We want the thickness of a film with (001) faces at which LiF (rock salt) has a minimum direct gap of 7.188 eV. A deviation of up to 0.005 eV is acceptable. The calculations use PBE in FLEUR. The crystal structures were relaxed beforehand with PBEsol. Only the settings 4, 10, 16 and 22 Å are open to us.

The search starts at 22 Å, which gives 7.205 eV. The search starts at the edge of the range of settings. That first value is already too high. So every remaining candidate lies on one side. Next comes 10 Å. The result is 7.186 eV. That result is close enough to the target of 7.188 eV. The search stops here.